Minimum direct gap of InTlB2O6 (R-3) as a function of biaxial strain in the (11-20) plane

Goal: find the biaxial strain in the (11-20) plane at which the minimum direct gap of InTlB2O6 (R-3) reaches 2.33 eV, within 0.01 eV. Calculations with LDA in CP2K 2026.2. Only -3, -2, -1 and 0 % are open for calculation.

Starting at 0 %: 2.27 eV. Starting at an end of the range gave a value that was too low. That leaves settings on one side only. The next run uses -2 % and gives 2.38 eV.

Drawing a line through the last two results gives about -1.1 %. At -1 % the result is 2.33 eV. That meets the target of 2.33 eV within tolerance. Search closed after three runs.